**A target maximum zone-centre phonon frequency without LO shift among crystals of three elements**

Out of 14 crystals of three elements, one is sought whose maximum zone-centre phonon frequency without LO shift equals 264.0 cm⁻¹ within 20.0 cm⁻¹. The maximum zone-centre phonon frequency without LO shift is computed candidate by candidate with PET-OMAD-S in UPET. Earlier calculations give the mean nearest-neighbour distance of each candidate. The values are listed below.

<table>
<tr><th>candidate</th><th>structure</th><th>mean nearest-neighbour distance (Å)</th></tr>
<tr><td>ZrHf3Si4</td><td>Pmm2</td><td>2.706</td></tr>
<tr><td>B4Sb3As</td><td>Amm2</td><td>2.169</td></tr>
<tr><td>CaLaSn6</td><td>P4/mmm</td><td>3.312</td></tr>
<tr><td>La3TlC</td><td>Pm-3m</td><td>2.810</td></tr>
<tr><td>Hf3Ga2Cu4</td><td>P-62m</td><td>2.514</td></tr>
<tr><td>Hf3Sn3N8</td><td>P-6</td><td>2.028</td></tr>
<tr><td>ZrW3O8</td><td>P2/m</td><td>1.978</td></tr>
<tr><td>YRu2Si2</td><td>I4/mmm</td><td>2.514</td></tr>
<tr><td>Ga2InSb3</td><td>Imm2</td><td>2.673</td></tr>
<tr><td>GaPt6Sb</td><td>P4/mmm</td><td>2.761</td></tr>
<tr><td>VW2Si6</td><td>Fmmm</td><td>2.569</td></tr>
<tr><td>Ta2WMo2</td><td>Fmmm</td><td>2.722</td></tr>
<tr><td>Ta2NbP3</td><td>P-6m2</td><td>2.519</td></tr>
<tr><td>Al4Sb3As</td><td>I-42m</td><td>2.551</td></tr>
</table>

Earlier work on crystals of three elements links the mean nearest-neighbour distance to the maximum zone-centre phonon frequency without LO shift inversely. Where the mean nearest-neighbour distance is larger, the maximum zone-centre phonon frequency without LO shift mostly falls. This guides the selection.

1. For the first candidate, La3TlC, the maximum zone-centre phonon frequency without LO shift is 113.0 cm⁻¹.
2. Too low a value calls for a smaller mean nearest-neighbour distance. The candidate VW2Si6, with 2.569 Å, is calculated next and gives 432.8 cm⁻¹.
3. Drawing a straight line through the two latest results gives a mean nearest-neighbour distance of roughly 2.696 Å. Among those left, ZrHf3Si4 lies nearest, at 2.706 Å. It yields 358.7 cm⁻¹.
4. The last two results define a straight line that meets the target at a mean nearest-neighbour distance near 2.881 Å. The candidate GaPt6Sb, with 2.761 Å, comes closest. The calculation gives 180.4 cm⁻¹.
5. The target lies above this value. The next crystal should have a smaller mean nearest-neighbour distance, and Ta2WMo2, at 2.722 Å, is chosen. Its result is 223.6 cm⁻¹.

The search ends without a match. The results so far and the rule that guided the search put the mean nearest-neighbour distance of the wanted crystal between 2.706 Å and 2.722 Å. None of the untried candidates falls in that range. The closest result was that of Ta2WMo2, at 223.6 cm⁻¹.